**On the biaxial strain in the (10-10) plane required for a given minimum direct gap of HfZn2SnO6 (R3)**

At what biaxial strain in the (10-10) plane does the minimum direct gap of HfZn2SnO6 (R3) reach 2.398 eV, to within 0.009 eV? This question is addressed here by calculations with PBE in VASP 6.6.1. The set of settings at which calculations were possible is limited to -1.6, -0.8, 0, +0.8 and +1.6 %.

The first calculation, at -1.6 %, gives 2.566 eV. A value that is too high at an extreme setting leaves only one direction open. Accordingly, -0.8 % was examined next, and it gave 2.535 eV. Since the last step fell short, the next run proceeds further in the same direction, to 0 %. It gives 2.495 eV. On a linear estimate from the last two points, the target should be reached at roughly +1.94 %. At +1.6 %, the nearest setting available, the calculation gives 2.394 eV. The target is thus reached within the tolerance, and the search ends here.